# Selecting from crystals of four elements by longitudinal speed of sound

The candidates are 15 crystals of four elements. The goal is a longitudinal speed of sound of 4.40 km/s, within 0.20 km/s. Each candidate is calculated separately with PET-OMat-S in UPET. For all candidates, the mean atomic mass is known in advance. It is listed in the following table.

\begin{tabular}{lr}
\hline
candidate & mean atomic mass (u) \\
\hline
Ga2InAs2P (Imm2) & 72.51 \\
MnCr3AlGa (P4mm) & 51.27 \\
ScAl2GaN4 (Cm) & 28.08 \\
Mg3Zn3Se4S2 (Pmn2\_1) & 54.09 \\
AlGa5Sb3As3 (R3) & 80.47 \\
TiVCN (P3m1) & 31.21 \\
Mg4ZnHgAs4 (P3m1) & 66.29 \\
Hf3ZnGa3Co2 (P-6) & 103.10 \\
Al3Ga3In2As8 (C2) & 69.95 \\
AlGa2AsP2 (Imm2) & 50.55 \\
K2TiWO6 (P4/mmm) & 40.59 \\
ZrHf2WC4 (C2/m) & 85.01 \\
AlGa3In2N6 (Pm) & 45.82 \\
Ti2VCN2 (P-3m1) & 31.12 \\
FeCo3Ni3Pt (P4mm) & 75.48 \\
\hline
\end{tabular}

In earlier results for crystals of four elements, the mean atomic mass and the longitudinal speed of sound mostly move in opposite directions. Candidates with a higher mean atomic mass are therefore expected to have a lower longitudinal speed of sound. This guides the choice.

The search begins with Ti2VCN2, which gives a longitudinal speed of sound of 9.68 km/s. The target is lower than this result. The next choice is ZrHf2WC4, whose mean atomic mass is higher, at 85.01 u. It gives 6.48 km/s. The value exceeds the target. A crystal with a higher mean atomic mass is chosen next: Hf3ZnGa3Co2, at 103.10 u. It gives 4.51 km/s. This crystal meets the tolerance. The search among candidates is complete.